Which of 10 crystals of two elements has a basal-plane Drude plasma energy of 6.560 eV, to within 0.090 eV? To answer this, the basal-plane Drude plasma energy is calculated with r2SCAN+rVV10 in the unnamed code for one candidate at a time.

The candidates, together with their volumes per atom from earlier calculations, are listed below.

```
candidate         volume per atom (Å³)
AgPd (P4/nmm)                    15.72
CuSn2 (fluorite)                 21.78
AuSn2 (R-3m)                     24.63
AgSn2 (R-3m)                     24.94
RhW (P4/mmm)                     14.51
InAg3 (I4/mmm)                   17.97
CoW (P4/mmm)                     12.75
IrW (P4/mmm)                     14.77
InNi3 (I4/mmm)                   12.45
CuW (P4/mmm)                     13.57
```

For crystals of two elements, earlier results suggest that a larger volume per atom usually accompanies a higher basal-plane Drude plasma energy, and the candidates are chosen with this in mind.

For InAg3, the first candidate, the calculation yields 8.789 eV. Being too high, this value points to a crystal with a smaller volume per atom. InNi3, with 12.45 Å³, is calculated next and gives 3.922 eV. A linear estimate from the last two results suggests a volume per atom of roughly 15.44 Å³. Among the candidates left, AgPd (15.72 Å³) is nearest, and its calculation yields 6.554 eV. This crystal thus satisfies the criterion, and the search ends here.